**Search for a specified band gap in films that contain lithium**

The aim is to find, among 12 films that contain lithium, one whose band gap equals 1.00 eV within 0.05 eV. Candidates are calculated one at a time with PBE, using GPAW.

The mean nearest-neighbour distance of each candidate is known from earlier calculations and is listed below.

```json
[
  {"candidate": "LiCd(111)", "crystal structure": "Fd-3m", "film": "15.5 Å", "mean nearest-neighbour distance (Å)": 2.842},
  {"candidate": "Li3LaSeC(11-20)", "crystal structure": "P3m1", "film": "10.1 Å", "mean nearest-neighbour distance (Å)": 2.320},
  {"candidate": "Li3YBi2(10-10)", "crystal structure": "P-3m1", "film": "16.1 Å", "mean nearest-neighbour distance (Å)": 2.857},
  {"candidate": "Li3Al2(0001)", "crystal structure": "R-3m", "film": "9.4 Å", "mean nearest-neighbour distance (Å)": 2.683},
  {"candidate": "Li3PSe4(100)", "crystal structure": "I-42m", "film": "14.9 Å", "mean nearest-neighbour distance (Å)": 2.340},
  {"candidate": "Li3Sb(110)", "crystal structure": "Fm-3m", "film": "18.5 Å", "mean nearest-neighbour distance (Å)": 2.762},
  {"candidate": "LiBC5(010)", "crystal structure": "Amm2", "film": "11.5 Å", "mean nearest-neighbour distance (Å)": 1.528},
  {"candidate": "LiPS3(110)", "crystal structure": "C2/m", "film": "16.9 Å", "mean nearest-neighbour distance (Å)": 2.135},
  {"candidate": "Li4CdP2(11-20)", "crystal structure": "R-3m", "film": "10.9 Å", "mean nearest-neighbour distance (Å)": 2.454},
  {"candidate": "LiInTe2(11-20)", "crystal structure": "P3m1", "film": "6.9 Å", "mean nearest-neighbour distance (Å)": 2.724},
  {"candidate": "LiHfGa(11-20)", "crystal structure": "P-6m2", "film": "6.6 Å", "mean nearest-neighbour distance (Å)": 2.632},
  {"candidate": "Li4Mg2GaAu(11-20)", "crystal structure": "R3m", "film": "4.6 Å", "mean nearest-neighbour distance (Å)": 2.715}
]
```

The choice of candidates follows a trend from earlier results for films that contain lithium: a larger mean nearest-neighbour distance mostly comes with a smaller band gap.

We start with LiHfGa(11-20), which gives 0.00 eV.

To raise the result, we select Li3LaSeC(11-20), with a smaller mean nearest-neighbour distance of 2.320 Å. Its value is 0.98 eV.

Li3LaSeC(11-20) gives 0.98 eV, which meets the target, and the search ends.